We want to find, among 9 crystals of four elements, one whose effective electron mass is 0.316 mₑ to within 0.020 mₑ. Each candidate is calculated in turn with r2SCAN+D3(BJ)-ATM in the unnamed code.

From previous calculations we already know the band gap of each candidate. These values are listed here.

| candidate | structure | band gap (eV) |
|---|---|---|
| CdMoTeO6 | P-42_1m | 3.5 |
| LaLuAl2O6 | P4/mmm | 3.7 |
| BaSrZr2O6 | I-42m | 4.1 |
| Na2LiCuTe2 | P-6m2 | 1.2 |
| NaMgGaO3 | C2/c | 3.0 |
| In4TeSeS2 | P3m1 | 0.6 |
| CaInAsO | P6_3mc | 1.3 |
| Zn2SiSnO6 | R3 | 2.9 |
| Si4GeSnO12 | C2 | 4.5 |

Since earlier results for crystals of four elements show that those with a larger band gap mostly have a larger effective electron mass, we let the band gap guide which candidate comes next. The first candidate is LaLuAl2O6, and its effective electron mass comes out as 0.521 mₑ. The target lies below this value. The next crystal should have a smaller band gap, and NaMgGaO3, at 3.0 eV, is chosen. Its result is 0.353 mₑ. Drawing a straight line through the two latest results suggests a band gap of roughly 2.8 eV. The closest remaining crystal is Zn2SiSnO6, at 2.9 eV, which yields 0.276 mₑ. The search is closed without a match. In the course of three runs, the computed results and the search rule together indicated that the crystal we want should have a band gap between 2.9 eV and 3.0 eV, yet none of the candidates still left to try has a band gap in that span. The closest we came was with NaMgGaO3, at 0.353 mₑ.